Target: a volume per atom of 14.58 Å³ (within 0.03 Å³) for TiRu (CsCl type). The biaxial strain in the (110) plane is varied and each setting is calculated with PBE in CP2K. Calculations are available only at -1.6, -0.8, 0, +0.8 and +1.6 %.

The search begins at −1.6 % with a result of 14.43 Å³.

The value so far is too low. Since stretching a crystal usually gives it more volume, the next run uses −0.8 %, which gives 14.57 Å³. This is within the tolerance of the target, and the search ends after two runs.